Out of 10 crystals that contain tungsten, I looked for one with a density of states near the Fermi level of 0.29 states/eV per atom, within 0.01 states/eV per atom. Each candidate was calculated in turn using LAK in VASP 6.6.1. The crystal structures had already been relaxed with r2SCAN+rVV10 before these calculations were done.

The mean atomic mass was already available for all the candidates and is listed below.

```
candidate  structure  mean atomic mass (u)
TiWSe2S2        P3m1                 75.63
NbWS4             Cm                 67.50
NbWTe4            Cm                131.19
ZrWSe2S2        P3m1                 82.85
HfWSe2S2        P3m1                 97.40
VWSe2S2         P3m1                 76.14
NbWTe2S2       P-6m2                 99.34
WSeS          P6_3mc                 98.29
NbWSe4            Cm                 98.77
NbWTe3S         P3m1                115.27
```

Among crystals that contain tungsten, previous results show that the density of states near the Fermi level is mostly higher where the mean atomic mass is higher, so the choice was guided by the mean atomic mass.

I began with NbWTe3S, which gives 0.59 states/eV per atom. Since the result is too high, I moved to ZrWSe2S2, whose mean atomic mass is lower at 82.85 u, and this gives 0.29 states/eV per atom. This is close enough to 0.29 states/eV per atom to meet the tolerance, so this crystal is the one that was wanted.